## Exercise: setting the maximum zone-centre phonon frequency without LO shift of KSrCO3F (P-6m2) by changing the biaxial strain in the (0001) plane

We want to know at which biaxial strain in the (0001) plane the maximum zone-centre phonon frequency without LO shift of KSrCO3F (P-6m2) comes to 1440.26 cm⁻¹, allowing 1.00 cm⁻¹ either way. PBEsol calculations in VASP 6.6.1 will tell us. The settings you can choose from are -3, -2, -1 and 0 %, and nothing in between can be run.

At −3 %, the first calculation gives 1452.00 cm⁻¹.
With −1 %, the next run gives 1436.94 cm⁻¹. This is the only direction left, because the first run used the last setting at one end of the range and its value was too high.
We know the target lies between the results at −3 % and −1 %. So we calculate at −2 %, between these two, and obtain 1444.21 cm⁻¹.
Between −2 % and −1 % there is no other setting to try, and the target of 1440.26 cm⁻¹ falls between their results. Neither result is within the tolerance. We report −1 % as the closest, with 1436.94 cm⁻¹, and note that a straight line between the two results crosses 1440.26 cm⁻¹ at about −1.5 %.